## Screening crystals that contain arsenic by minimum direct gap

Among 10 crystals that contain arsenic, the aim was a minimum direct gap of 0.7 eV to within 0.1 eV. Each candidate was calculated in turn with PBEsol in PySCF. Structural relaxation had been done separately, with r2SCAN. The mean atomic mass was already known for each candidate and is listed below.

\begin{tabular}{lr}
\hline
candidate & mean atomic mass (u) \\
\hline
CsZnAs (P-6m2) & 91.07 \\
SrMg2AsP (P3m1) & 48.43 \\
CsZnAs3O6 (R3) & 47.19 \\
AlInAsP (R3m) & 61.92 \\
Al2In2As3P (Pm) & 67.42 \\
B3AsP2 (P3m1) & 28.22 \\
TaRuAs (half-Heusler) & 118.98 \\
SrZn2As2 (P-3m1) & 73.64 \\
AlAs (P4\_2/mnm) & 50.95 \\
SrCa2As2 (P-3m1) & 63.52 \\
\hline
\end{tabular}

Among crystals that contain arsenic, earlier results had shown that the minimum direct gap was mostly smaller where the mean atomic mass was higher. We used this to pick candidates.

The minimum direct gap of AlAs, the first candidate, was 1.5 eV. This was too high, so the next candidate had a higher mean atomic mass: SrZn2As2, at 73.64 u. It gave 0.2 eV. A straight line through the last two results put the target at a mean atomic mass of about 64.91 u. Of those left, SrCa2As2 came nearest, at 63.52 u, and gave 1.6 eV. From a straight line through the two latest results, the target lay near a mean atomic mass of 70.03 u. We took Al2In2As3P, at 67.42 u, and obtained 0.7 eV. This was the crystal being looked for, and the search ended there.